A survey of crystals of space group I-4m2 in pursuit of a target density

The task is to find, among 12 crystals of space group I-4m2, one whose density equals 2.9 g/cm³ to within 0.1 g/cm³. Candidates are calculated one after another with r2SCAN, using the unnamed plane-wave code. The candidates are listed below together with their mean atomic mass, which is known beforehand.

```
candidate  mean atomic mass (u)
Ga3AsN2                    52.0
HgTe                      164.1
BN                         12.4
Al3SbP2                    44.1
AlB2N3                     15.1
GaB2As3                    52.7
B3AsN2                     22.6
Zn3SO2                     43.4
BP                         20.9
GaIn2N3                    56.9
Sc8H                       40.1
SiC                        20.0
```

Among crystals of space group I-4m2, previous calculations indicate that a higher mean atomic mass usually goes with a higher density. This trend informs which candidate to examine next.

Beginning with HgTe, the density is found to be 9.7 g/cm³. Too high, then. Moving to a lower mean atomic mass leads to BP (20.9 u), for which the calculation returns 3.0 g/cm³. This is the crystal the search was meant to find, and it took two runs to reach it.